Matching a target minimum optical phonon frequency within crystals that contain phosphorus

The aim is to find, among 9 crystals that contain phosphorus, a crystal whose minimum optical phonon frequency is within 3.00 cm⁻¹ of 141.29 cm⁻¹. Each candidate is calculated in turn with PET-MAD-S 1.6 in UPET.

From earlier calculations, the candidates have the following volumes per atom.

| candidate | volume per atom (Å³) |
|---|---|
| Al3Ga4As4P3 (R3m) | 21.76 |
| In2SbP (Pmn2_1) | 29.95 |
| GaAlP2 (P-4m2) | 20.39 |
| Cu2PBr (R3m) | 19.52 |
| In3BiAs3P (Amm2) | 29.76 |
| ZnGeSbP (Pmm2) | 24.00 |
| K2Ge2SbP (P3m1) | 28.57 |
| GaBAsP (Pmm2) | 16.71 |
| Al2GaIn2P5 (R3m) | 22.49 |

Earlier results for crystals that contain phosphorus show that those with a larger volume per atom mostly have a lower minimum optical phonon frequency, which guides the choice.

The search begins with GaAlP2, with a minimum optical phonon frequency of 125.43 cm⁻¹. This is too low, so a crystal with a smaller volume per atom follows: Cu2PBr (19.52 Å³), which gives 56.77 cm⁻¹. Contrary to the rule of thumb, the result moved away from the target with Cu2PBr. Factors other than the volume per atom play a role, and we go on. A smaller volume per atom should raise the result, so GaBAsP (16.71 Å³) is calculated next, giving 142.02 cm⁻¹. This is the crystal sought, and the search ends.